Matching a target substitution energy across point defects in crystals that contain nitrogen

The goal is a substitution energy of 6.18 eV, within 0.30 eV, among 12 point defects in crystals that contain nitrogen. We calculate candidates one by one with r2SCAN in VASP 6.6.1.

Earlier calculations give the change in volume per atom for every candidate, as the following table shows.

| candidate | crystal structure | defect | change in volume (%) |
|---|---|---|---|
| ZrTi4N5 | R-3m | O-doped, cell of 40 atoms | 0.2 |
| V2CN | P4/mmm | Ta-doped, cell of 32 atoms | 2.0 |
| Zr2HfN3 | P-3m1 | Pb-doped, cell of 24 atoms | 3.6 |
| TiN | rock salt | B-doped, cell of 32 atoms | 1.0 |
| Al2Ga3InN6 | Pm | Pb-doped, cell of 24 atoms | 5.7 |
| SiGe5N8 | Pm | C-doped, cell of 28 atoms | 1.3 |
| YGa2N3 | P3m1 | Mn-doped, cell of 24 atoms | 0.3 |
| GeSnN2 | Ima2 | Al-doped, cell of 32 atoms | −0.6 |
| HfN | rock salt | Ni-doped, cell of 32 atoms | 0.0 |
| GaInN2 | R3m | Se-doped, cell of 28 atoms | 5.7 |
| TaNbVN3 | R3 | Bi-doped, cell of 24 atoms | 3.8 |
| NaNO2 | Imm2 | P-doped, cell of 32 atoms | 6.6 |

Among point defects in crystals that contain nitrogen, a larger change in volume per atom mostly goes with a higher substitution energy, according to earlier results. This guides which candidate we try.

Our first calculation, for Al-doped GeSnN2, yields −0.97 eV. We need a higher result, so we take Pb-doped Al2Ga3InN6, with a larger change in volume per atom of 5.7 %. The calculation gives 6.24 eV. So this crystal is the one we look for, found after two runs.